Here is our question. Which of 12 crystals that contain scandium has a density of 4.019 g/cm³, within 0.200 g/cm³? We calculate the density for one candidate at a time, using PBEsol in VASP.

Each candidate has a known mean atomic mass. The following table lists them.

```
candidate,structure,mean atomic mass (u)
ScTaGa2As2,F222,85.87
ScAl2GaO6,Pm,26.46
ScTaSn2O6,Amm2,55.93
YSc2In2N5,C2/c,47.85
YScAlN3,Cmmm,33.81
ScTaSn2,Pmn2_1,115.83
BaScAlB2O7,R3,28.57
ScInGeSe4,I-4m2,78.33
YScAlN3,I4mm,33.81
ScAlBN3,P-3m1,20.79
YSc2InN4,P2/m,43.71
ScPb2AsO6,P4/mmm,63.03
```

We can use earlier results for crystals that contain scandium. In these, a higher mean atomic mass usually comes with a higher density. So the mean atomic mass helps us choose.

Let us begin with YScAlN3 (I4mm). Its density is 4.814 g/cm³. The value lies above the target. The next candidate should have a lower mean atomic mass. ScAl2GaO6 has 26.46 u, and it gives 4.233 g/cm³. By a straight line through the last two points, the target lies near 23.75 u in mean atomic mass. ScAlBN3 (20.79 u) is nearest and gives 3.393 g/cm³. After three runs, the search has not found the crystal it was looking for. The search rule and the results so far both point to a mean atomic mass between 20.79 u and 26.46 u. We checked the remaining candidates against this range. None of them falls inside it. For comparison, the closest result was 4.233 g/cm³, for ScAl2GaO6.